## Matching a target band gap across crystals that contain tin

The goal is a band gap of 4.1 eV, within 0.1 eV, among 9 crystals that contain tin. We calculate candidates one by one with HSE06@PBE in GPAW. The crystal structures used here are relaxed beforehand with PBE+D3(BJ). The table lists the mean atomic mass of each candidate, which is already known.

```
candidate   structure  mean atomic mass (u)
ZnSnF6             Pm                  37.3
ZnCdSnO3         P4mm                  57.4
SnSeS              P1                  76.6
Pt2Sn2SeS7       P3m1                  77.6
Sn4SeS7            Cm                  64.9
ZrSn3Se6S2       P3m1                  82.1
ZnSnS3           P3m1                  56.1
MgSnO2         P2_1/m                  43.8
ZrSnSe4         P-3m1                  87.6
```

We choose candidates using a trend from earlier results for crystals that contain tin: where the mean atomic mass is higher, the band gap is mostly smaller.

The first candidate is ZnCdSnO3, and its band gap comes out as 0.9 eV. Too low, so we pick ZnSnF6, with a lower mean atomic mass of 37.3 u, and get 4.0 eV. This crystal meets the target of 4.1 eV, so the search ends after two runs.